# Crystals that contain tungsten: identification of a crystal with a specified formation energy

Which of 13 crystals that contain tungsten has a formation energy of -0.459 eV/atom within 0.090 eV/atom? To answer this, the formation energy was calculated candidate by candidate using PBE in CP2K 2026.2. For each candidate, the mean nearest-neighbour distance is available from earlier calculations and is given in the following table.

```json
[
  {"candidate": "Al10WMo", "structure": "P312", "mean nearest-neighbour distance (Å)": 2.751},
  {"candidate": "Ca2WSeO8", "structure": "I-4", "mean nearest-neighbour distance (Å)": 1.866},
  {"candidate": "WP", "structure": "I4_1md", "mean nearest-neighbour distance (Å)": 2.465},
  {"candidate": "TiAlWC", "structure": "P-6m2", "mean nearest-neighbour distance (Å)": 2.283},
  {"candidate": "NbW", "structure": "Cmme", "mean nearest-neighbour distance (Å)": 2.753},
  {"candidate": "NbWO4", "structure": "Cmmm", "mean nearest-neighbour distance (Å)": 1.997},
  {"candidate": "PdWGe", "structure": "P-62m", "mean nearest-neighbour distance (Å)": 2.504},
  {"candidate": "Na4WMoO8", "structure": "F-43m", "mean nearest-neighbour distance (Å)": 1.976},
  {"candidate": "TaCrWC", "structure": "P-3m1", "mean nearest-neighbour distance (Å)": 2.279},
  {"candidate": "CrWMoO9", "structure": "P2/m", "mean nearest-neighbour distance (Å)": 1.861},
  {"candidate": "Nb3Al2W3", "structure": "Pmm2", "mean nearest-neighbour distance (Å)": 2.605},
  {"candidate": "WO3", "structure": "P4/ncc", "mean nearest-neighbour distance (Å)": 1.825},
  {"candidate": "CsLiWO4", "structure": "I-4", "mean nearest-neighbour distance (Å)": 2.021}
]
```

Earlier results for crystals that contain tungsten show that those with a larger mean nearest-neighbour distance mostly have a higher formation energy. This trend guided the choice of candidates. The search starts with NbWO4, which gives -2.165 eV/atom. To raise the result, a candidate with a larger mean nearest-neighbour distance was selected: PdWGe, with 2.504 Å. It gives 0.182 eV/atom. From a straight line through the previous two results, the target corresponds to a mean nearest-neighbour distance of about 2.366 Å. TiAlWC, at 2.283 Å, is nearest among those left. Its result is -0.403 eV/atom. With this result within the tolerance, the search is complete. It required three runs.